## Crystals of space group P1: selection by band gap

Which of 10 crystals of space group P1 has a band gap of 4.58 eV, within 0.20 eV? To answer this, the band gap is calculated for one candidate at a time with HSE06@PBE in GPAW. Before these calculations, all structures had been relaxed using PBEsol. Known values of the mean atomic mass for all candidates appear in the table below.

| candidate | mean atomic mass (u) |
|---|---|
| AlGa3In4As4P4 | 70 |
| HfSi2Ge2Sn3O16 | 41 |
| Al5SbAs2P2 | 47 |
| KNaGa2O4 | 33 |
| YAl2Ga2InN6 | 40 |
| Mg4SiGe3N8 | 28 |
| BaSr3Sn4O8 | 63 |
| Cs4H4Se3SO16 | 38 |
| SiO2 | 20 |
| Mg4Si3GeN8 | 23 |

Previous results show a trend within crystals of space group P1: a higher mean atomic mass mostly goes with a smaller band gap. The search uses this to choose.

1. The first candidate is SiO2, with a calculated band gap of 7.54 eV.
2. A higher mean atomic mass is needed after this high result, and Al5SbAs2P2, at 47 u, is calculated next, giving 1.91 eV.
3. Joining the last two results by a straight line gives a mean atomic mass of roughly 34 u for the target. With a mean atomic mass of 33 u, KNaGa2O4 is the closest of those left, and its result is 4.68 eV.

With this value inside the tolerance, the search is complete after three runs.